Our goal is a volume per atom of 32.2 Å³ for Te2C (Pbcn), within 0.3 Å³, and the setting we can change is the pressure. We find it by running rVV10 calculations in the unnamed code. The settings available to us are limited to 0, 0.5, 1 and 2 GPa, so the search has to stay within these values.

The search starts at 0 GPa, where the result is 33.7 Å³. Let us use what we know from physics. The current value is too high, and pressure lowers the volume per atom. That points us toward 1 GPa, and the calculation gives 31.0 Å³. The last two runs define a straight line, and that line reaches the target near 0.56 GPa. The closest setting on offer is 0.5 GPa. It gives 32.2 Å³. This is within the tolerance, so we stop. In total the search needed three runs.